At which pressure does the volume per atom of ZrC (rock salt) come to 12.9 Å³, within 0.1 Å³? Calculations with PBE in CP2K answer this. Calculations can be carried out for 0, 4, 8, 12 and 16 GPa only, and at no other setting.

The first run, at 0 GPa, gives 13.2 Å³. Value so far: too high. Known behaviour: pressure lowers the volume per atom. Next setting: 4 GPa, result 12.9 Å³. The result meets the target of 12.9 Å³ within tolerance. The search ends after two runs.